**Which of the crystals that contain nickel has the wanted density**

The goal is to find which of 14 crystals that contain nickel has a density of 7.37 g/cm³, within 0.30 g/cm³. The density is calculated with PBE+D3(BJ) in VASP 6.6.1, one candidate at a time.

The mean atomic mass is already known for every candidate. It is listed in the table below.

| candidate | structure | mean atomic mass (u) |
|---|---|---|
| NiPtSe2 | R3m | 102.93 |
| TiNiCl6 | R3 | 39.91 |
| NiBr2 | R-3m | 72.83 |
| NiPtTe2 | R3m | 127.24 |
| NbNiS4 | P-6m2 | 46.64 |
| Ni2TeS | R3m | 69.26 |
| Ni2Pt3Si3Ge2 | Cmmm | 93.21 |
| NiSbTe4 | P2/m | 115.14 |
| NiRhCl6 | C2 | 46.79 |
| Ta2NiSe5 | Cmcm | 101.93 |
| CoNiO4 | R-3m | 30.27 |
| NiTeSe | P3m1 | 88.42 |
| Ni2Ir3Si3Ge2 | Cmmm | 92.36 |
| Ni3P3TeCl3 | R3 | 50.30 |

We use a trend to guide the search. For crystals that contain nickel, earlier results link a higher mean atomic mass to a higher density in most cases.

First, TiNiCl6 is calculated. The result is 2.97 g/cm³. The value lies below the target. A crystal with a higher mean atomic mass is therefore next. This is NiTeSe, at 88.42 u. The result is 7.57 g/cm³. The target of 7.37 g/cm³ is met within the tolerance. The search over crystals took two runs.